Using Quantum ESPRESSO 7.5 with PBEsol, we looked for the pressure at which BeO (wurtzite) attains a band gap of 7.89 eV, accepting results within 0.04 eV. Runs are available at 0, 5, 10 and 20 GPa and at no other settings.

Our first calculation was done at 0 GPa. It yields 7.52 eV. Because the first run was already at a limit of the range and came out too low, the remaining choices all fall on one side. 10 GPa was next in line and produced 7.97 eV. The runs at 0 GPa and 10 GPa bracket the target. At 5 GPa, in between them, we obtain 7.75 eV. None of the settings gives a result within the tolerance. The target, 7.89 eV, falls between the results for 5 GPa and 10 GPa, which sit next to each other in the list. Of these, 10 GPa comes closer, with 7.97 eV, while a straight-line estimate between the two gives about 8.2 GPa.